Question: at which share of In replaced by Ga does the shear modulus of InP (zinc blende) reach 34.90 GPa, within 1.00 GPa? Calculations with PET-MAD-S 1.6+D3(BJ) in UPET answer it. Only the settings 0, 25, 50, 75 and 100 % are available for runs.

The first run, at 100 %, gives 50.43 GPa. Since the first run sat at one end of the range and came out too high, only the settings on the opposite side are left. 75 % is next and gives 44.50 GPa. Drawing a straight line through the last two results puts the target near 35 %. The run at 25 %, the nearest setting, gives 35.25 GPa. The target 34.90 GPa is met within the tolerance, and the search ends.